### Finding the strain along [010] under uniaxial stress that gives ZnGeAsP (I2_12_12_1) a chosen volume per atom

In this search, the setting that changes is the strain along [010] under uniaxial stress, and the goal is a volume per atom of 21.825 Å³ for ZnGeAsP (I2_12_12_1), within 0.010 Å³. All runs use SevenNet-l3i5 in SevenNet. The calculations can only be carried out at a fixed set of settings, namely -2, -1, 0, +1 and +2 %.

A first calculation at -1 % yields 21.873 Å³. It is known that stretching a crystal usually gives it more volume. Because the result obtained so far is too high, the next run uses -2 %, and it yields 21.823 Å³. That result lies within the tolerance, and the search ends here, after two runs. An interpolation between the runs suggests that the value would be exactly 21.825 Å³ at about -1.96 %.